# Finding the biaxial strain in the (0001) plane at which LiPt2Sn (P6_3/mmc) attains a chosen mean nearest-neighbour distance

This section concerns the biaxial strain in the (0001) plane needed for the mean nearest-neighbour distance of LiPt2Sn (P6_3/mmc) to reach 2.6840 Å, within a tolerance of 0.0002 Å. I ran r2SCAN calculations in VASP at successive settings. Calculations can be carried out only at the following settings: -0.75, 0, +0.75 and +1.5 %.

I started the search at 0 %, which gave 2.6845 Å. With the result above the target and no direction yet known, I tried −0.75 % next, which gave 2.6863 Å. Since the result moved away from the target, I turned to the other side and calculated at +0.75 %, finding 2.6834 Å. No available setting reached the target. The neighbouring settings 0 % and +0.75 % gave results on either side of 2.6840 Å, but neither fell within the tolerance. The closer of the two was 0 %, with 2.6845 Å, and a linear interpolation between them places the target at about +0.34 %.